# The strain along [001] under uniaxial stress that gives Sc4InN5 (C2/m) a chosen volume per atom

The task is to find a strain along [001] under uniaxial stress for Sc4InN5 (C2/m). At that strain along [001] under uniaxial stress, the volume per atom should be 11.63 Å³, within 0.01 Å³. Calculations with PET-OMat-S+D3(BJ) in UPET 0.3.1 answer this. The settings at which a calculation may be performed are restricted to -1.6, -0.8, 0, +0.8 and +1.6 %.

At 0 %, the first run yields 11.51 Å³. So far the result was too low. It is known that stretching a crystal usually gives it more volume. That pointed to +0.8 % as the next setting. The run gave 11.57 Å³. Draw a straight line through the last two results. It meets the target near +1.60 %. The closest setting is +1.6 %, which gives 11.62 Å³. This result is within the tolerance. In total the search used three runs.

Here are all the runs described above. They are listed in the order they were made.

```
strain (%)  volume per atom (Å³)
0                          11.51
0.8                        11.57
1.6                        11.62
```